Which of 9 hafnium-doped crystals that contain oxygen has a substitution energy of -1.194 eV, within 0.100 eV? To find out, the substitution energy is calculated for one candidate at a time with PBEsol in VASP. Before the search begins, it helps to recall the change in volume per atom of each candidate, which earlier calculations have already provided. These values are given in the following table.

```
candidate  crystal structure                                                                defect  change in volume (%)
NbAlO4                  C2/m                                            Hf-doped, cell of 36 atoms                  0.97
MgTa2O6             P4_2/mnm                                            Hf-doped, cell of 36 atoms                  0.99
Ba2ZrTaO6              Fm-3m                                            Hf-doped, cell of 40 atoms                 -0.33
Ti3WO8                  Cmmm                                            Hf-doped, cell of 24 atoms                  2.21
ZrO2                  Pca2_1                                            Hf-doped, cell of 24 atoms                 -0.37
Lu2O3                  P-3m1  Hf-doped, −1.5% biaxial strain in the (0001) plane, cell of 30 atoms                 -0.44
PbTiO3                  P4mm                                            Hf-doped, cell of 30 atoms                  1.45
ScAlO3                  Pnma                                            Hf-doped, cell of 40 atoms                  0.47
ZrGe3O8                 Immm                                            Hf-doped, cell of 24 atoms                  3.48
```

Earlier results for hafnium-doped crystals that contain oxygen show that those with a larger change in volume per atom mostly have a lower substitution energy. This trend guides the choice of which candidate to try next.

Taking Hf-doped ScAlO3 first, we obtain 2.202 eV. Being above the target, the result points toward a larger change in volume per atom, so we calculate Hf-doped Ti3WO8 (2.21 %) and find -1.126 eV. This is within the tolerance around the target of -1.194 eV, so the crystal sought has been found.